Using UPET with PET-MAD-S 1.6, we determine the strain along [100] under uniaxial stress at which the volume per atom of SnPb2SeS2 (Imm2) comes to 27.118 Å³, allowing a tolerance of 0.020 Å³. Runs are limited to -2, -1, 0, +1 and +2 %, and no intermediate settings are available.

The initial calculation at 0 % yields 27.032 Å³. So far the value is too low. It is known that stretching a crystal usually gives it more volume. The search therefore moves to +2 %, which gives 27.186 Å³. The last two results define a straight line that meets the target at about +1.1 %. At +1 %, the nearest setting available, the value is 27.108 Å³. The result is within the tolerance of the target value, so no further runs are needed.

All runs mentioned in this section appear in the table that follows, arranged in the order of their execution.

\begin{tabular}{lr}
\hline
strain (\%) & volume per atom (Å³) \\
\hline
0 & 27.032 \\
2 & 27.186 \\
1 & 27.108 \\
\hline
\end{tabular}